This entry records a search among 13 crystals that contain magnesium for one with a volume per atom of 33.1 Å³, to within 0.9 Å³. Candidates are calculated one after another using WC in GPAW 26.7.0.

The following table gives the known mean atomic mass of each candidate.

```
candidate,structure,mean atomic mass (u)
Mg3CdS4,P3m1,39.2
MgPbTeSe,P3m1,109.5
MgSi2,R-3m,26.8
BaMgSi,P4/nmm,63.2
Mg3Sb2,P-3m1,63.3
Mg2GeO4,spinel,26.5
MgTe,zinc blende,76.0
MgCd2F6,P-3m1,40.3
LuMg,CsCl type,99.6
LiMg,CsCl type,15.6
MgZn3S4,P-43m,43.6
Ca2MgS3,P-3m1,33.4
MgIn,CsCl type,69.6
```

For crystals that contain magnesium, previous results indicate that the volume per atom is mostly larger when the mean atomic mass is higher. This is used to order the candidates.

For Ca2MgS3, the first candidate, the calculation gave 20.7 Å³. The result falls short of the target. The next candidate is therefore MgTe, whose mean atomic mass is higher at 76.0 u. Its result was 33.4 Å³. The result matches the target of 33.1 Å³, so this is the crystal that was looked for. The search took two runs.